This search targets a Young's modulus of 140 GPa, within 1 GPa, for Si (diamond). The variable is the share of Si replaced by Ge, and PBEsol calculations in GPAW 26.7.0 supply each value. Runs are available at 0, 37.5, 50, 87.5 and 100 % and at no other settings.

Starting at 50 %, we find 137 GPa.

This is too low, and a single run does not show which way to go, so a second run follows at 100 %. It gives 115 GPa.

The two most recent runs define a straight line that meets the target at about 43 %. The run at 37.5 %, the nearest available setting, gives 140 GPa.

This is within the tolerance of the target value, so the search ends.